Which of 13 films with (11-20) faces has a surface energy of 0.770 J/m², within 0.050 J/m²? We calculate the surface energy one candidate at a time with MACE-MPA-0 in MACE. From earlier calculations, the mean nearest-neighbour distance is already known for every candidate:

| candidate | crystal structure | film | mean nearest-neighbour distance (Å) |
|---|---|---|---|
| Al2O3(11-20) | R3m | 7.5 Å | 1.802 |
| Nb3CN2(11-20) | P-6m2 | 6.0 Å | 2.116 |
| AlGa2N3(11-20) | P3m1 | 4.7 Å | 1.854 |
| ZrTe(11-20) | NiAs type | 7.4 Å | 2.852 |
| Al2InAsP2(11-20) | P3m1 | 8.0 Å | 2.390 |
| AlGa2SbAs2(11-20) | P3m1 | 10.3 Å | 2.494 |
| AlGaIn3As5(11-20) | R3m | 8.4 Å | 2.543 |
| Al3PtIr(11-20) | P3m1 | 6.3 Å | 2.501 |
| GaIn4Sb3As2(11-20) | R3m | 8.9 Å | 2.697 |
| MgGeN2(11-20) | P3m1 | 12.8 Å | 1.877 |
| Si3C(11-20) | P3m1 | 10.1 Å | 2.004 |
| LaYS3(11-20) | P3m1 | 6.7 Å | 2.663 |
| Ni2SbAs(11-20) | P-6m2 | 7.5 Å | 2.426 |

Among films with (11-20) faces, a larger mean nearest-neighbour distance has mostly gone with a lower surface energy in earlier results. We use that to guide the choice.

The first candidate is Al3PtIr(11-20), and its surface energy comes out as 1.439 J/m². The value lies above the target, and ZrTe(11-20), whose mean nearest-neighbour distance of 2.852 Å is larger, is tried next. The result is 0.790 J/m². That fits the target of 0.770 J/m², so this crystal is the answer.